Calculations with PBE+D3(BJ) in VASP determine the mean nearest-neighbour distance of 10 crystals that contain rhodium, one at a time, until one comes to 2.55 Å, within 0.01 Å. The mean atomic mass is already known for each candidate:

\begin{tabular}{lr}
\hline
candidate & mean atomic mass (u) \\
\hline
RhRuBr6 (P-31m) & 85 \\
RhAsI (P3m1) & 102 \\
RhSe2 (CdI2 type) & 87 \\
VRhGe2Te6 (R3) & 106 \\
PtRhTe4 (C2/m) & 135 \\
NiRhCl6 (C2) & 47 \\
RhTe2 (CdI2 type) & 119 \\
RhSe2 (Pa-3) & 87 \\
TiRhCl6 (C2) & 45 \\
RhSe2 (P6\_3/mmc) & 87 \\
\hline
\end{tabular}

Earlier data on crystals that contain rhodium show that the mean nearest-neighbour distance is mostly larger where the mean atomic mass is higher. This holds for crystals that contain rhodium and directs the search.

For RhTe2, the first candidate, the mean nearest-neighbour distance comes out as 2.65 Å. Too high, so the search moves to a lower mean atomic mass. RhSe2 (CdI2 type), with 87 u, gives 2.48 Å. A straight line through the last two results puts the target at a mean atomic mass of about 100 u. RhAsI comes nearest among those left, at 102 u, and gives 2.55 Å. This is the crystal sought. The search took three runs.